Here the question is which of 8 crystals of space group Fmmm that contain silicon gives a formation energy of −0.353 eV/atom. A deviation of 0.040 eV/atom is allowed. The formation energy is calculated candidate by candidate, using PET-MAD-S 1.6 in UPET 0.3.1.

We start from known values. Earlier calculations give the mean nearest-neighbour distance of all candidates, listed here.

```
candidate  mean nearest-neighbour distance (Å)
W2MoSi6                                 2.5845
VW2Si4Ge2                               2.5920
AgSi4                                   2.4135
Ti4Si3Ge                                2.6145
W3Mo2Si10                               2.5832
CdSi4                                   2.4423
Ti8Si7Ge                                2.6063
Ti4Si3C                                 2.4962
```

The choice is guided by earlier results. In crystals of space group Fmmm that contain silicon, the mean nearest-neighbour distance and the formation energy mostly move in opposite directions. A larger mean nearest-neighbour distance points to a lower formation energy.

Ti4Si3Ge is calculated first. The result is −0.521 eV/atom.

The value is too low. The next crystal, W3Mo2Si10, has a smaller mean nearest-neighbour distance: 2.5832 Å. It gives −0.374 eV/atom.

The search ends here. This crystal is the one sought.